The pressure at which NiAs (NiAs type) attains a prescribed Debye temperature

This search seeks the pressure for which the Debye temperature of NiAs (NiAs type) equals 365 K within 1 K. All runs are PBEsol calculations in VASP. Only the settings 0, 2, 4 and 8 GPa are available for calculation.

A first calculation at 4 GPa gives 369 K. This is above the target. Since one run gives no direction, a second is made at 0 GPa. The result is 360 K. From a straight line through the last two results, the target lies at about 2.2 GPa. The next run is at 2 GPa and gives 365 K. This result matches the target of 365 K within the tolerance. The search ends here, after three runs.

The table below lists all runs described above in the order in which they were made.

```
pressure (GPa),elastic Debye temperature (K)
4,369
0,360
2,365
```